At which biaxial strain in the (001) plane does the volume per atom of CaCrO4 (I4_1/amd) reach 13.872 Å³, within 0.030 Å³? We answer this with a series of PBE calculations in VASP. Only the settings -1.5, -0.75, 0, +0.75 and +1.5 % were available for the calculations, and any answer must be drawn from them.

The first run, at 0 %, gives 14.164 Å³. The value so far was too high. Because stretching a crystal usually gives it more volume, the next run used -1.5 %, which gave 13.860 Å³. That is close enough to the target of 13.872 Å³, and the search is complete after two runs.